The search covers 10 crystals that contain nitrogen, with a target formation energy of −0.8820 eV/atom and a tolerance of 0.0500 eV/atom. Calculations are made with PBEsol in SIESTA, one candidate at a time.

The volume per atom of each candidate is known from earlier calculations and is listed below.

| candidate | volume per atom (Å³) |
|---|---|
| ZrWN2 (P-6m2) | 11.03 |
| MgGeN2 (R3m) | 12.24 |
| Hf2SiN3 (C2/m) | 10.41 |
| NbWCN (Pm) | 11.46 |
| In3P2N (Pm) | 22.06 |
| InAlN2 (Pmc2_1) | 12.88 |
| Nb3MoN4 (P-6m2) | 10.37 |
| Ga2AsN (R3m) | 17.02 |
| TiWN2 (P-6m2) | 9.80 |
| ZrV3N4 (Cmmm) | 9.42 |

Among crystals that contain nitrogen, a larger volume per atom has mostly been found together with a higher formation energy in earlier calculations, and the search is guided accordingly.

The first candidate is ZrWN2, with a formation energy of −1.2940 eV/atom.

Since the value is too low, InAlN2 is calculated next for its larger volume per atom of 12.88 Å³. The result is −0.8580 eV/atom.

The search among the crystals ends here, since this one fulfils the condition.